**The biaxial strain in the (111) plane at which MnNi3 (Cu3Au type) reaches a given density**

Let us ask at what biaxial strain in the (111) plane the density of MnNi3 (Cu3Au type) equals 8.980 g/cm³, allowing a tolerance of 0.010 g/cm³. The answer comes from calculations with PBEsol, made in the unnamed plane-wave code. Only a discrete set of settings can be examined here, namely -0.5, 0, +0.5 and +1 %.

A first calculation at 0 % yields 8.916 g/cm³.

It helps here to recall that stretching a crystal usually lowers its density. The value obtained so far is too low, so the next run uses −0.5 %, on the side this indicates, and yields 8.982 g/cm³.

With this result inside the tolerance, the search is complete. It took two runs.

Exactly 8.980 g/cm³ would lie, by interpolation between the runs, at about −0.485 %.